## Screening of crystals of three elements for a chosen maximum zone-centre phonon frequency without LO shift

Which of 16 crystals of three elements comes to a maximum zone-centre phonon frequency without LO shift of 259.74 cm⁻¹, within 20.00 cm⁻¹? Calculations with PBE in GPAW, made one candidate at a time, answer this.

For all candidates the mean atomic mass is known beforehand, as shown here.

```
candidate  structure  mean atomic mass (u)
Li2AlAg      Heusler                    37
Ti2RuRe      Heusler                    96
ZnCuO2        P4/mmm                    40
LiAg3Br4        C2/m                    81
K2PtBr4       P4/mmm                    85
LiMg2Pt      Heusler                    63
Cs5RbBr6        P2/m                   102
RbInTe2       I4/mcm                   114
NaLaGa8         C2/m                    72
HgCdSe2          R3m                   118
Al2CuRh       P4/mmm                    55
WMoSi4        P4/nmm                    65
In2AsP           R3m                    84
NiPdGe2         Pmm2                    78
Al3PN2        Cmc2_1                    23
TiSiO4         F-43m                    23
```

The choice was guided by earlier results for crystals of three elements, in which a higher mean atomic mass mostly came with a lower maximum zone-centre phonon frequency without LO shift. I began with Al3PN2, which gave 656.19 cm⁻¹. With the result too high, a higher mean atomic mass was called for, and NiPdGe2 (78 u) came next, giving 248.57 cm⁻¹. Its value matches the target of 259.74 cm⁻¹ within the tolerance, so this is the crystal I was looking for.